At which strain along the line at right angles to a shortest lattice vector under uniaxial stress does the film height of ScSb3Te2Se4 (single layer) reach 6.745 Å, within 0.005 Å? Calculations with MACE-MPA-0+D3(BJ) in MACE are used to answer this question. Calculations are available only at the following settings: 0, +1, +2 and +3 %.

The search begins at 0 %, where the result is 6.843 Å. Since the first run already used an extreme setting and its result came out too high, there was no choice about the direction of the next step. That step was +2 %, with a result of 6.778 Å. A straight line through the last two runs reaches the target at about +3.0 %. The nearest available setting is +3 %, which gives 6.743 Å. With this result inside the tolerance, the search is complete after three runs.